I want the share of Cd replaced by Mg at which the volume per atom of CdS (zinc blende) reaches 24.0 Å³, within 0.1 Å³. I calculate it with PBEsol0 in VASP 6.6.1. My choice is limited to 0, 25, 50, 75 and 100 %.

I begin with 0 % and get 24.6 Å³.

I started at one end of the available settings and the value was too high. Every remaining setting lies on one side. With 25 % the value is 24.0 Å³. That meets the target of 24.0 Å³, and I end the search.